## Which biaxial strain in the (001) plane gives Nb3WO8 (P2/m) the wanted mean nearest-neighbour distance

This search sought the biaxial strain in the (001) plane giving Nb3WO8 (P2/m) a mean nearest-neighbour distance of 2.002 Å, within 0.001 Å. All runs used r2SCAN with VASP. Runs were possible only at -2, -1, 0, +1 and +2 %.

A first calculation at 0 % returned 1.994 Å. It is known that stretching a crystal usually moves its atoms apart. Because the current value was too low, +2 % was chosen next. It gave 2.002 Å. That met the target of 2.002 Å within the tolerance, which closed the search.